Which of 8 crystals of space group I2_12_12_1 that contain sulfur has a mean nearest-neighbour distance of 2.30 Å, within 0.01 Å? The mean nearest-neighbour distance is calculated for one candidate at a time, with PBEsol in VASP.

The table below lists the candidates together with their mean atomic mass, which is already known.

<table>
<tr><th>candidate</th><th>mean atomic mass (u)</th></tr>
<tr><td>GaAgTeS</td><td>84.3</td></tr>
<tr><td>ZnCdSeS</td><td>72.2</td></tr>
<tr><td>InAgSeS</td><td>83.4</td></tr>
<tr><td>GeSeS</td><td>61.2</td></tr>
<tr><td>AlAgTeS</td><td>73.6</td></tr>
<tr><td>TiSeS</td><td>53.0</td></tr>
<tr><td>AlCuTeS</td><td>62.5</td></tr>
<tr><td>AlAuTeS</td><td>95.9</td></tr>
</table>

The choice is guided by earlier results for crystals of space group I2_12_12_1 that contain sulfur, which show that those with a higher mean atomic mass mostly have a larger mean nearest-neighbour distance.

Starting with InAgSeS, the mean nearest-neighbour distance is found to be 2.52 Å. The value is above the target, which points to a lower mean atomic mass. Accordingly, TiSeS (mean atomic mass 53.0 u) is calculated and gives 2.30 Å. The result falls within the tolerance, and the search among the crystals stops here after two runs.